The goal is a density of 5.053 g/cm³, within 0.070 g/cm³, for SnBr4 (P2_1/c). The setting to adjust is the pressure, and each run uses rev-vdW-DF2 in VASP. The settings that can be run are 0, 2, 4 and 6 GPa, and nothing in between.

Starting at 0 GPa, the result is 4.050 g/cm³.
So far the result is too low, and it is known that pressure raises the density. The search therefore continues with 4 GPa and obtains 5.100 g/cm³.
With this, the result is within the tolerance and we stop after two runs.